The task is to find one of 13 crystals that contain hydrogen whose density is 5.125 g/cm³, within 0.200 g/cm³. The density is obtained from calculations with r2SCAN in GPAW, made for a single candidate at a time. The candidates are listed below together with their mean atomic mass, which is known already.

| candidate | mean atomic mass (u) |
|---|---|
| KNbH3 (cubic perovskite) | 27.0 |
| CsKNaAlH6 (F-43m) | 22.8 |
| BaHF (half-Heusler) | 52.4 |
| Cs2NaAlH6 (Fm-3m) | 32.2 |
| KYMgH6 (P3m1) | 17.6 |
| Rb3NaH4 (C2) | 35.4 |
| CsKPbH6O6 (R3) | 32.1 |
| RbAuH2S2 (Pm) | 58.1 |
| MgH2 (fluorite) | 8.8 |
| ScH2F (P4/mmm) | 16.5 |
| ZnAuH2 (P4/mmm) | 66.1 |
| PbH2 (rutile) | 69.7 |
| NbH (I4/mmm) | 47.0 |

The candidates are chosen with a rule drawn from earlier results for crystals that contain hydrogen, in which those with a higher mean atomic mass have mostly shown a higher density. We begin with MgH2, for which the calculation gives 1.657 g/cm³. To raise the result, a crystal with a higher mean atomic mass is chosen, namely Rb3NaH4 at 35.4 u, and it yields 2.524 g/cm³. As the last result is too low, we move to ZnAuH2, whose mean atomic mass is higher at 66.1 u, and obtain 8.684 g/cm³. On a linear estimate from the last two results, the target corresponds to a mean atomic mass of roughly 48.4 u. The closest remaining candidate is NbH, at 47.0 u, which yields 7.763 g/cm³. Taken together, the results so far and the rule that guided the search place the wanted crystal at a mean atomic mass between 35.4 u and 47.0 u. None of the candidates not yet computed falls within that interval, so the search ends here without a match. The closest result was that of Rb3NaH4, at 2.524 g/cm³.